The aim of this search is to identify, among 14 films with (100) faces, one whose surface energy equals 1.31 J/m² to within 0.06 J/m². Each candidate was calculated individually with UPET at the PET-OMat-S+D3(BJ) level.

For reference, the values of mean nearest-neighbour distance obtained in earlier calculations are summarised below for all candidates.

```
candidate        crystal structure    film  mean nearest-neighbour distance (Å)
LaZnSbO(100)                P4/nmm   8.4 Å                                2.464
GaIn2Sb3(100)                I-4m2   6.8 Å                                2.768
HfTiO4(100)                   Pmma   7.8 Å                                1.925
ScIn2N3(100)                Cmc2_1  16.0 Å                                2.105
PbO2(100)                     Pbcn  10.1 Å                                2.146
Al5Sb2P3(100)                I-4m2   4.1 Å                                2.374
Ga3Sb2P(100)                  Imm2   4.2 Å                                2.430
ZnCl2(100)                  Pna2_1  12.8 Å                                2.230
Sr2TiSnO6(100)                I4/m  11.2 Å                                2.059
ZnGeN2(100)                 Pna2_1   8.3 Å                                1.844
AlGa2SbAs2(100)              I-4m2   4.2 Å                                2.462
MgSiN2(100)                 Pna2_1  13.2 Å                                1.789
K4NaCl5(100)                  C2/m   6.4 Å                                2.867
Hg5Te3Se2(100)                  C2  20.5 Å                                2.670
```

Earlier results for films with (100) faces show that those with a larger mean nearest-neighbour distance mostly have a lower surface energy, and this trend was used to guide the choice of candidates. The first calculation, for Al5Sb2P3(100), yields a surface energy of 0.77 J/m². The value lies below the target. The next candidate, Sr2TiSnO6(100), has a smaller mean nearest-neighbour distance of 2.059 Å and yields 1.28 J/m². This crystal meets the requirement, and no further candidates were examined.